### How the band gap of AlClO (Pmmn) depends on strain along [100] under uniaxial stress: status of the search

This part concerns AlClO (Pmmn). Using PBE+D3(BJ) calculations in VASP, I search for the strain along [100] under uniaxial stress at which its band gap is 5.943 eV, give or take 0.020 eV. My runs are restricted to -2, -1, 0, +1 and +2 %.

At 0 % I get 5.784 eV. The value is too low so far. With only one point the direction is unknown, so next I calculated at +1 % and got 5.702 eV. A straight line through the last two runs reaches the target at about −1.9 %. The nearest available setting is −2 %, which gives 5.931 eV. With that, the target of 5.943 eV is met within the tolerance, after three runs in total.